Here we search for the strain along [100] under uniaxial stress at which the volume per atom of Sr2H2BrCl (P4mm) equals 19.848 Å³ to within 0.010 Å³, using PBEsol in VASP. The settings we can compute are limited to -1.6, -0.8, 0, +0.8 and +1.6 %.

The starting point is 0 %, with a result of 19.944 Å³. With the value too high at this point, the physics helps: stretching a crystal usually gives it more volume. Following that, the next setting is -1.6 %, which gave 19.842 Å³. That falls within the tolerance, which finishes the search after two runs.